We searched for the shear strain between [001] and [100] that brought the mean nearest-neighbour distance of Fe4Co2SiGe (P-4m2) to 2.4436 Å, to within 0.0040 Å, using PET-OMat-S calculations in UPET. Only a fixed set of settings was available for the simulations: 0, +2.25, +4.5 and +6.75 %.

A first calculation at +4.5 % yielded 2.3924 Å. The value was below the target, but one run gave no direction, so the next was made at +2.25 %, giving 2.4181 Å.

According to a linear estimate from the last two points, the target lay at about 0.0 %. The run at 0 %, the nearest setting, gave 2.4438 Å. The value was within the tolerance of the target, which ended the search after three runs.